The task is to determine the biaxial strain in the (001) plane that brings the strain normal to the plane of LaP (rock salt) to -0.3 % ± 0.1 %, by calculations with RPBE in SIESTA. Results can be obtained at -2.4, -1.2, +1.2 and +2.4 %, but not at intermediate settings.

The first run, at -1.2 %, gives 0.5 %. The value so far is too high. Since a crystal that is stretched in a plane usually gets thinner across it, the next setting is +1.2 %. It gives -0.4 %.

This meets the tolerance. The search is complete. Exactly -0.3 % would correspond, by interpolation, to about +0.93 %.